Using LDA in VASP, we search for the biaxial strain in the (001) plane that gives Ge2SiN4 (P2_1/m) an effective hole mass of 1.244 mₑ, within a tolerance of 0.002 mₑ. Keep in mind that the runs are limited to 0, +0.8, +1.6 and +2.4 %.

The first run, at 0 %, gives 1.447 mₑ.

We started at the edge of the range and landed too high. From here the search can only go one way, so we try +0.8 %. This gives 1.299 mₑ.

That step went the right way but not far enough, so we go further, to +2.4 %. It gives 1.240 mₑ.

Since +0.8 % and +2.4 % bracket the target, the next run is at +1.6 %, between them, and gives 1.245 mₑ.

That meets the target, so we stop after four runs.

All runs so far, listed in the order they were done:

```
strain (%)  hole mass (mₑ)
0                    1.447
0.8                  1.299
2.4                  1.240
1.6                  1.245
```